Calculations with PW91 in VASP 6.6.1, done one candidate at a time, were used to find which of 11 crystals that contain molybdenum has a volume per atom of 16.93 Å³, within 0.30 Å³.

For guidance, the known mean atomic mass of every candidate is listed below.

```
candidate	structure	mean atomic mass (u)
MoSiC2	P6_3mc	37.01
ZrWMo	Imma	123.67
MoN	NiAs type	54.98
Al5CuWMo	P4/mmm	59.78
ZrW2Mo	P2/m	138.71
WMoO6	P4mm	46.97
Cr2MoO9	Cmmm	28.66
NbMo	Cmmm	94.43
TiMoCN	P3m1	42.46
AlCo2Mo	P4/mmm	60.20
WMoC	R3m	97.27
```

Earlier results for crystals that contain molybdenum show that those with a higher mean atomic mass mostly have a larger volume per atom. That guides the choice here.

1. Starting with MoN, the volume per atom comes out as 10.09 Å³.
2. Since the value is too low, a higher mean atomic mass is needed. ZrW2Mo, with 138.71 u, gives 17.13 Å³.

This crystal meets the target within the tolerance. Total: two runs.